## Screening crystals with the spinel structure for a target minimum optical phonon frequency

Which of these 8 crystals with the spinel structure has a minimum optical phonon frequency of 77.3 cm⁻¹, within 3.0 cm⁻¹? We calculate the minimum optical phonon frequency one candidate at a time, using PBE in SIESTA. Earlier calculations give the volume per atom of each candidate:

| candidate | volume per atom (Å³) |
|---|---|
| In2CdO4 | 14.708 |
| Li2MoO4 | 11.121 |
| HgAl2Se4 | 23.773 |
| ZnIn2O4 | 13.428 |
| Al2CdSe4 | 23.675 |
| Sc2CdO4 | 13.403 |
| Rb2MoO4 | 20.404 |
| MgIr2O4 | 11.981 |

Guide for the choice: among crystals with the spinel structure, a larger volume per atom has mostly come with a lower minimum optical phonon frequency in earlier results.

The first run is on Rb2MoO4. It gives 16.9 cm⁻¹. The value falls short. A crystal with a smaller volume per atom should help. MgIr2O4, at 11.981 Å³, gives 127.7 cm⁻¹. A linear estimate puts the target at about 15.812 Å³ in volume per atom. The nearest candidate left is In2CdO4, with 14.708 Å³. Result: 79.2 cm⁻¹. This is the crystal that was looked for. The search ends after three runs.